## Finding the share of Ga replaced by Al at which Ga4InSb5 (Cm) has a given mean nearest-neighbour distance

We want the mean nearest-neighbour distance of Ga4InSb5 (Cm) to be 2.6690 Å, within 0.0010 Å. The question is which share of Ga replaced by Al gives this. Calculations with PBEsol in VASP 6.6.1 answer it. Only the following settings can be computed: 0, 25, 62.5, 75 and 100 %.

The first run is at 25 %. It gives 2.6650 Å.

We are too low, but one run cannot show the way. The next run is at 62.5 %. It gives 2.6696 Å. This value is close enough to the target of 2.6690 Å. The search stops here.